### Crystals that contain indium: locating a crystal with a prescribed effective hole mass

To identify a crystal with an effective hole mass of 0.43 mₑ (tolerance 0.07 mₑ) among 13 crystals that contain indium, optB88-vdW calculations were run in SIESTA for one candidate at a time.

For each candidate, the band gap was already available from earlier calculations and is listed here.

```
candidate	band gap (eV)
GaInS2 (P-6m2)	0.7
Sc2InN3 (P-3m1)	1.1
InCu7O4 (C2/m)	0.6
Ga2In2Se3S (P3m1)	0.3
AlGaInP3 (P3m1)	0.8
LiLu4InS8 (F-43m)	0.5
La2ScInO6 (R3)	4.0
YGaIn2N4 (Pm)	0.6
NaMn2InS4 (I-42m)	1.4
Ga3InB2N6 (P3m1)	1.0
InBSbP (R3m)	0.5
InBN2 (R3m)	0.8
AlIn3N4 (Cm)	0.3
```

Candidates were selected using the trend found earlier for crystals that contain indium: a larger band gap mostly came with a larger effective hole mass.

Starting with InCu7O4, we obtained 1.34 mₑ. The value was above the target. A crystal with a smaller band gap, Ga2In2Se3S at 0.3 eV, was calculated next and yielded 0.12 mₑ. Since the value fell short of the target, the next candidate had a larger band gap. This was LiLu4InS8 (0.5 eV), which gave 0.48 mₑ. This crystal was therefore the one sought, and the search ended.